# Searching among crystals of the CsCl type for a crystal with a given maximum zone-centre phonon frequency without LO shift

Problem: which of 12 crystals of the CsCl type has a maximum zone-centre phonon frequency without LO shift of 94.0 cm⁻¹, within 8.0 cm⁻¹? I calculate the maximum zone-centre phonon frequency without LO shift with PET-OMAD-S in UPET 0.3.1, one candidate at a time.

From earlier calculations, the candidates have the following bulk moduli.

```
candidate  bulk modulus (GPa)
ScCu                     90.3
NbW                     216.4
YIr                     134.1
ScAg                     85.5
AlIr                    227.1
InPd                    126.5
ScAu                    108.3
ScAl                     74.4
VMo                     215.0
CsAu                     15.3
CsCl                     18.0
LuAu                     96.3
```

In earlier results for crystals of the CsCl type, the maximum zone-centre phonon frequency without LO shift is mostly higher when the bulk modulus is higher. This tells me which candidate to try.

1. For ScAg, my first candidate, I obtain 171.1 cm⁻¹.
2. The result is above the target. Next I try CsCl, whose bulk modulus is lower (18.0 GPa), and obtain 90.7 cm⁻¹.

This crystal meets the requirement, and the search ends.